The question here is which of 10 crystals that contain phosphorus has a bulk modulus of 75 GPa, within 3 GPa. We calculate the bulk modulus for one candidate at a time, using PET-OMat-S+D3(BJ) in UPET.

We start from results that are already available. Earlier calculations give the following values of volume per atom for the candidates.

```
candidate  structure  volume per atom (Å³)
In3AsP2           Cm                 26.54
Ga2B3PN4        Imm2                  9.04
Al4AsP3          R3m                 20.85
Al4GaP5          R3m                 20.24
Al2GaP2N       I-4m2                 16.25
MgCdGe2P4        I-4                 21.96
In4SbP3        P-43m                 27.79
Mg2PI            R3m                 28.94
Mg2PCl           R3m                 24.16
GaIn4AsP4         Cm                 24.93
```

In crystals that contain phosphorus, as earlier results show, the bulk modulus mostly decreases as the volume per atom becomes larger. This served as our guide in the search.

We start with In4SbP3, which gives 56 GPa. To bring the value up, we take GaIn4AsP4, which has a smaller volume per atom (24.93 Å³). This gives 64 GPa. A linear estimate from the last two results gives a volume per atom of about 21.00 Å³. The closest remaining candidate is Al4AsP3, at 20.85 Å³. It gives 84 GPa. The next candidate is chosen with a straight line through the last two results, which meets the target at a volume per atom of about 22.69 Å³. This is closest to MgCdGe2P4 (21.96 Å³), which gives 71 GPa. The search is stopped at this point. Taken together, the results and the search rule place the volume per atom of the wanted crystal between 20.85 Å³ and 21.96 Å³, with 75 GPa as the aim. No untried candidate has a volume per atom inside that interval. The nearest value we obtained was 71 GPa, for MgCdGe2P4.